From 12 crystals of space group I-4, a crystal with a minimum optical phonon frequency of 109 cm⁻¹, within 5 cm⁻¹, was sought. Each candidate was calculated individually with PET-OMat-S in UPET 0.3.1. For each candidate, the bulk modulus was already available from earlier calculations and is listed here.

<table>
<tr><th>candidate</th><th>bulk modulus (GPa)</th></tr>
<tr><td>LiAl2AgTe4</td><td>34.01</td></tr>
<tr><td>VZnCu2S4</td><td>76.91</td></tr>
<tr><td>GaCuHg2Se4</td><td>50.13</td></tr>
<tr><td>LiZnPO4</td><td>62.47</td></tr>
<tr><td>MgZnCd2Se4</td><td>46.73</td></tr>
<tr><td>Si9Pb</td><td>76.96</td></tr>
<tr><td>LiSnBO4</td><td>76.97</td></tr>
<tr><td>Na2BeSnS4</td><td>35.11</td></tr>
<tr><td>In2HgS4</td><td>27.21</td></tr>
<tr><td>Li2InBS4</td><td>47.74</td></tr>
<tr><td>HfSi5N8</td><td>219.98</td></tr>
<tr><td>Si9Ge</td><td>84.45</td></tr>
</table>

Candidates were selected using the trend found earlier for crystals of space group I-4: a higher bulk modulus mostly came with a higher minimum optical phonon frequency.

Starting with Na2BeSnS4, we obtained 94 cm⁻¹.

The next candidate, Li2InBS4, was chosen for its higher bulk modulus of 47.74 GPa, because the previous value was too low. It gave 108 cm⁻¹.

This value agreed with the target of 109 cm⁻¹ within the tolerance, and the crystal was taken as the one sought.